Calculations with r2SCAN+D3(BJ) in the unnamed plane-wave code serve to locate the thickness of a film with (11-20) faces at which KClO3 (R3m) reaches an electron affinity of 1.09 eV, within 0.01 eV. The available settings were limited to 8.6, 11.4, 14.3 and 17.1 Å.

At 14.3 Å, the first run yields 1.05 eV.
This is too low, and one run does not show which way to go, so a second run is made at 11.4 Å. It gives 1.00 eV.
That step was in the wrong direction. On the other side, at 17.1 Å, the result is 1.09 eV.
With this value inside the tolerance, the search stops after three runs.